At what biaxial strain in the (100) plane does the static permittivity of MgGeO3 (Cmcm) reach 17.75, to within 0.40? This is answered with a series of PBEsol calculations in the unnamed code. The permitted settings are fixed at -1, -0.5, 0, +0.5 and +1 %, and no other values can be requested.

A first calculation at 0 % returns 20.66. Since the value is too high and one run gives no sense of direction, +0.5 % is tried next. The result is 22.76. A straight line through the last two runs reaches the target at about -0.69 %. The nearest available setting is -0.5 %, which gives 19.11. A linear estimate from the last two results puts the target at roughly -0.87 %, so the next run is at -1 %. It gives 17.93. At -1 % the result, 17.93, lies within tolerance of the target of 17.75, and the search ends after four runs.